**Locating a crystal with a chosen density among crystals that contain cobalt**

This protocol describes a search through 8 crystals that contain cobalt for a density of 6.969 g/cm³, within 0.100 g/cm³. The candidates are calculated one by one with VASP at the PBE level.

For every candidate, the mean atomic mass is known beforehand. It is given in the following table.

```
candidate,mean atomic mass (u)
Al4Co3Ni (P4/mmm),43
CoC (P4/mmm),35
CoH3 (P1),15
GaCo (rock salt),64
CdCo2 (P6/mmm),77
V2Co (cubic Laves),54
CoW (rock salt),121
Al4Co (I-43m),33
```

To guide the choice, we rely on a trend seen in earlier results for crystals that contain cobalt: where the mean atomic mass is higher, the density is mostly higher as well.

For Al4Co, the first candidate, the density is 3.218 g/cm³. The value falls short of the target. A candidate with a higher mean atomic mass is CdCo2 (77 u), and its result is 9.104 g/cm³. Linear estimate from the last two points: a mean atomic mass of about 61 u. The closest remaining candidate is GaCo, at 64 u, and it yields 7.685 g/cm³. From a linear estimate through the two most recent results, the target should lie at a mean atomic mass of about 57 u. The next candidate is V2Co, with 54 u, and it gives 7.031 g/cm³. The search is complete: this is the crystal we were after, found after four runs.